Among 11 crystals of space group I4/mmm, find one with a heat capacity at 300 K of 9.9 J/(K·mol of atoms) to within 0.3 J/(K·mol of atoms). Each candidate needs its own PET-OMAD-S calculation in UPET. For each candidate we already have the mean atomic mass:

```
candidate,mean atomic mass (u)
SrPd2Si2,71.3
Sr2Bi,128.1
Zr3TiH8,27.5
YOs2Si2,105.1
Al2GaN3,27.6
Al2Ru,51.7
TlCu2S2,79.1
ZrTi2C3,37.2
ScNi2Si2,43.7
NbAl3,43.5
LaRu2Si2,79.4
```

For crystals of space group I4/mmm, earlier results link mean atomic mass and heat capacity at 300 K. Where the mean atomic mass is higher, the heat capacity at 300 K is mostly higher too. That steers the search.

SrPd2Si2 comes first. Its heat capacity at 300 K is 23.8 J/(K·mol of atoms). This is above the target. Next comes Al2GaN3, whose mean atomic mass is lower: 27.6 u. It gives 18.0 J/(K·mol of atoms). That is too high. So we pick a crystal with a lower mean atomic mass: Zr3TiH8, whose mean atomic mass is 27.5 u. It gives 10.0 J/(K·mol of atoms). This crystal meets the target of 9.9 J/(K·mol of atoms). The search is complete.